## Memo: which of the crystals that contain gallium meets the wanted volume per atom

The question is which of 14 crystals that contain gallium has a volume per atom of 12.8 Å³, within 0.7 Å³. I calculate the volume per atom with SevenNet-l3i5 in SevenNet, one candidate at a time.

The table below gives the known mean atomic mass of each candidate.

\begin{tabular}{lr}
\hline
candidate & mean atomic mass (u) \\
\hline
AlGaIn3As3N2 (Cm) & 69 \\
GaNiCuPt (F-43m) & 97 \\
AlGaCo (half-Heusler) & 52 \\
Al5GaPN5 (Cm) & 25 \\
GaInCu2Se4 (I-42m) & 78 \\
GaCuSO (P3m1) & 45 \\
Mg3AlGaO6 (R3m) & 24 \\
Ga3In4As7 (R3m) & 85 \\
Ga2SbP (P3m1) & 73 \\
Al2Ga2InAs5 (I-4m2) & 68 \\
AlGa6Sb7 (R3) & 93 \\
ScGaCu2O4 (P-3m1) & 38 \\
NaLiGa2Te4 (I-4) & 85 \\
MgTiGaIr (F-43m) & 84 \\
\hline
\end{tabular}

I picked the candidate using earlier results for crystals that contain gallium, where the volume per atom is mostly larger when the mean atomic mass is higher. First run: AlGaCo, giving 15.2 Å³. Since the result is above the target, I picked a crystal with a lower mean atomic mass: GaCuSO, at 45 u. It gives 15.3 Å³. With GaCuSO the result moved away from the target. So mean atomic mass alone does not settle it, and I continue. Since the result is above the target, I picked a crystal with a lower mean atomic mass: ScGaCu2O4, at 38 u. It gives 12.2 Å³. ScGaCu2O4 meets the target with 12.2 Å³, after three runs.